Goal: among 16 films that contain oxygen, find one whose electron affinity is 6.6 eV within 0.1 eV. Calculations use PBE in the unnamed plane-wave code, one crystal at a time. Earlier calculations provide the following values of band gap for the candidates.

```
candidate          crystal structure                    film  band gap (eV)
HfGeO4(100)                     Cmmm                   9.9 Å            0.6
ZrSO(100)                     P4/nmm                  14.4 Å            1.3
MgTiO3(11-20)                    R-3                  10.2 Å            2.9
Si2GeO6(001)                       –  8 Å, Ge at the surface            1.1
MgZn3O4(11-20)                  P3m1                   8.2 Å            1.7
Al2O3(10-11)                    R-3c                   4.0 Å            3.4
TiO2(110)                       C2/m                   7.2 Å            2.8
BaSb2O6(11-20)                 P-31m                   5.4 Å            2.5
Mg2Zn8S5O5(11-20)                  –   8 Å, O at the surface            1.7
TiWO5(100)                    Pmn2_1                   9.5 Å            1.2
TiSiO4(100)                     Cmmm                  12.6 Å            1.4
In2O3(100)                      C2/m                  12.9 Å            0.9
GeO2(001)                     rutile                   7.3 Å            0.5
MgGeO3(0001)                     R-3                  18.6 Å            3.6
Ba2ZnMoO6(110)                 Fm-3m                   8.7 Å            1.6
In3Cu5O4(100)                     P2                   4.5 Å            0.4
```

Earlier results show a trend for films that contain oxygen. A larger band gap usually comes with a smaller electron affinity. We choose candidates with this in mind.

The search begins with TiO2(110). The result is 4.5 eV. This is too low, so we pick a crystal with a smaller band gap: Si2GeO6(001), at 1.1 eV. It gives 5.2 eV. Below target. GeO2(001) has a smaller band gap, 0.5 eV, and gives 6.6 eV. This crystal fits, and the search is done after three runs.